# Pressure and the lattice parameter b of GeTeO4 (Cmmm)

At which pressure does the lattice parameter b of GeTeO4 (Cmmm) reach 6.65 Å, within 0.01 Å? Calculations with PBE in CP2K answer this. We can compute results at 0, 5, 10, 15 and 20 GPa, and at no other setting.

The first run, at 0 GPa, gives 6.93 Å. A value that is too high calls for a change of setting. Since pressure usually shortens the lattice parameters, the change went toward 10 GPa. This gave 6.77 Å. This moved toward the target, but not far enough. We go further, to 15 GPa. The result is 6.71 Å. A straight line through the last two runs reaches the target at about 20.0 GPa. The nearest available setting is 20 GPa. It gives 6.65 Å. The result lies within the tolerance. No further runs are needed.

The table shows the full set of runs in their original order.

| pressure (GPa) | b (Å) |
|---|---|
| 0 | 6.93 |
| 10 | 6.77 |
| 15 | 6.71 |
| 20 | 6.65 |